### A wanted density for Ba2ZrTiO6 (Pmm2) by adjusting the pressure

Sought: the pressure that brings the density of Ba2ZrTiO6 (Pmm2) to 6.191 g/cm³, within 0.010 g/cm³. Each run uses PBEsol in VASP. The choice is limited to 0, 2, 4 and 6 GPa, since calculations are possible at these settings and at no others.

The search begins at 6 GPa, with a result of 6.343 g/cm³. It is known that pressure raises the density. Because the current value is too high, the next run used 2 GPa and obtained 6.193 g/cm³. That result is within the tolerance, and the search stops after two runs.